We want the Fermi velocity of AgSn2 (P6/mmm) to be 9.41 ×10⁵ m/s, within 0.03 ×10⁵ m/s, and vary the pressure to get there. The calculations use AM05 in Elk. These values rest on structures relaxed earlier with PBE. Possible runs are restricted to the settings 0, 2, 4 and 6 GPa.

Run 1 is at 0 GPa. It gives 9.04 ×10⁵ m/s.

Next run: 4 GPa, which gives 9.41 ×10⁵ m/s. It was chosen because the first run used a setting at one end of the range and gave too low a value, so all remaining candidates lie on one side.

This is within the tolerance, so the search stops here.